Among 13 films that contain gallium, the search looks for a surface energy of 0.5 J/m², allowing 0.1 J/m². Each candidate is calculated separately with LDA in VASP.

From earlier calculations, the mean nearest-neighbour distance is known for each candidate. The values are:

| candidate | crystal structure | film | mean nearest-neighbour distance (Å) |
|---|---|---|---|
| GaAlN2(11-20) | P3m1 | 6.2 Å | 1.833 |
| Ga3SbAsP(11-20) | P3m1 | 6.0 Å | 2.410 |
| GaN(110) | zinc blende | 6.3 Å | 1.868 |
| GaInSb2(100) | Pmn2_1 | 6.6 Å | 2.662 |
| GaAl3As4(010) | Cm | 4.0 Å | 2.382 |
| AlGaPN(11-20) | P3m1 | 5.2 Å | 2.013 |
| GaIn2AsP2(010) | Imm2 | 12.2 Å | 2.417 |
| GaAlP2(11-20) | P3m1 | 9.6 Å | 2.316 |
| Sc3Ga2N5(100) | C2/m | 10.4 Å | 2.057 |
| AlGa2Sb3(11-20) | P3m1 | 6.5 Å | 2.630 |
| GaInO3(0001) | R-3 | 9.3 Å | 1.968 |
| GaAs(10-10) | wurtzite | 10.3 Å | 2.397 |
| GaSb(110) | zinc blende | 6.5 Å | 2.623 |

Previous results on films that contain gallium indicate that the surface energy is mostly lower when the mean nearest-neighbour distance is larger. This trend directs the search.

For GaAs(10-10), the first candidate, the surface energy is 0.7 J/m². The result exceeds the target. Next comes Ga3SbAsP(11-20), whose mean nearest-neighbour distance is larger at 2.410 Å. Result: 0.7 J/m². This is too high, so the next candidate has a larger mean nearest-neighbour distance: GaIn2AsP2(010), with 2.417 Å. It gives 0.8 J/m². With GaIn2AsP2(010), the value moved away from the target instead of toward it. The mean nearest-neighbour distance is only a rough guide. The search proceeds. Since the value is above the target, the search moves to a larger mean nearest-neighbour distance. GaSb(110), at 2.623 Å, yields 0.7 J/m². Too high. A crystal with a larger mean nearest-neighbour distance is chosen, GaInSb2(100) (2.662 Å), and gives 0.5 J/m². The crystal meets the criterion, so no further candidate is needed. Total: five runs.